Question: at which biaxial strain in the (0001) plane does the density of BN (wurtzite) reach 3.653 g/cm³, within 0.008 g/cm³? Calculations with PBEsol in VASP answer it. Runs are available only at -2.25, -1.5, -0.75 and 0 %.

Run 1 at -1.5 % gives 3.604 g/cm³. The value so far is too low. Since stretching a crystal usually lowers its density, the next setting is -2.25 %. It gives 3.656 g/cm³. This is within the tolerance. The search ends.